Finding the share of Sb replaced by As that gives Al2GaInSb4 (Pm) a wanted density

At which share of Sb replaced by As does the density of Al2GaInSb4 (Pm) reach 4.70 g/cm³, within 0.01 g/cm³? We answer this with PET-OMat-S calculations in UPET. Only the settings 0, 25, 50 and 75 % are available for runs.

At 0 %, the first result is 4.75 g/cm³. The first result, taken at an end of the range, was too high. That leaves settings on one side only, so we go on with 50 %, which yields 4.64 g/cm³. A straight line through the last two runs reaches the target at about 23 %. The nearest available setting is 25 %, which gives 4.70 g/cm³. The result is within the tolerance, so no more runs are needed. The search took three runs.

Here are all the runs from this text, in the order they were carried out.

| share replaced (%) | density (g/cm³) |
|---|---|
| 0 | 4.75 |
| 50 | 4.64 |
| 25 | 4.70 |